From 9 crystals that contain hafnium, a crystal with a minimum direct gap of 2.31 eV, within 0.06 eV, was sought. Each candidate was calculated individually with PBE in Quantum ESPRESSO 7.5.

Previously calculated values of the formation energy for the candidates are summarised below.

```
candidate           formation energy (eV/atom)
Y2Hf2InN5 (R-3m)                         −1.38
Zr3Hf2Pb5O15 (R3m)                       −2.52
Ba3HfTi2O9 (Pmm2)                        −3.17
KScHf2O6 (P4/mmm)                        −2.91
ZrHf2TiO8 (P-4m2)                        −3.28
Hf2SnN4 (Imma)                           −0.94
Ba2Hf2N3F3 (P-4m2)                       −2.29
HfNb2GeO8 (Cm)                           −2.54
Ba2HfTiO6 (Amm2)                         −3.23
```

Candidates were selected using the trend found earlier for crystals that contain hafnium: a higher formation energy mostly came with a smaller minimum direct gap.

The first candidate was Ba2HfTiO6, for which the minimum direct gap came out as 3.16 eV.

The next candidate, Ba2Hf2N3F3, was chosen for its higher formation energy of −2.29 eV/atom, because the previous value was too high. It gave 2.27 eV.

This crystal met the requirement, and the search ended after two runs.